We have 10 films that contain nickel and want one with a density of states near the Fermi level of 0.636 states/eV per atom, within 0.030 states/eV per atom. The density of states near the Fermi level is calculated for one candidate at a time, with r2SCAN using the unnamed code. Earlier calculations already give the mean nearest-neighbour distance of each candidate, as listed in the table below.

\begin{tabular}{lrrr}
\hline
candidate & crystal structure & film & mean nearest-neighbour distance (Å) \\
\hline
Ni3Sn(10-10) & P6\_3/mmc & 13.6 Å & 2.4986 \\
Al4CoNiRu2(100) & I4/mmm & 8.3 Å & 2.4720 \\
NiCuAgSn(010) & P2\_1/m & 8.6 Å & 2.5932 \\
Ni2PtRu3(100) & Pmma & 5.6 Å & 2.5160 \\
Al6NiCuPt2(11-20) & P3m1 & 8.3 Å & 2.4568 \\
ZnBe6Ni(11-20) & R-3m & 7.3 Å & 2.1935 \\
NiSi2(311) & fluorite & 14.6 Å & 2.2903 \\
Ni9Si16Sn2(311) & – & 15 Å, Sn at the surface & 2.2919 \\
Al5Co2NiIr2(110) & P2/m & 5.3 Å & 2.4159 \\
NiPdGe2(010) & P2\_1/m & 3.5 Å & 2.4027 \\
\hline
\end{tabular}

Since earlier results for films that contain nickel show that a larger mean nearest-neighbour distance mostly goes with a higher density of states near the Fermi level, we can use the mean nearest-neighbour distance to guide the choice.

Our first choice is Al6NiCuPt2(11-20), and its density of states near the Fermi level turns out to be 0.326 states/eV per atom. As the value falls short of the target, a crystal with a larger mean nearest-neighbour distance is chosen next. This is Ni2PtRu3(100), at 2.5160 Å, and the result is 1.508 states/eV per atom. A linear estimate from the two most recent results suggests a mean nearest-neighbour distance of roughly 2.4723 Å. The closest candidate left is Al4CoNiRu2(100), at 2.4720 Å, which yields 0.651 states/eV per atom. Since the result lies within the tolerance of the target, this is the crystal we were searching for.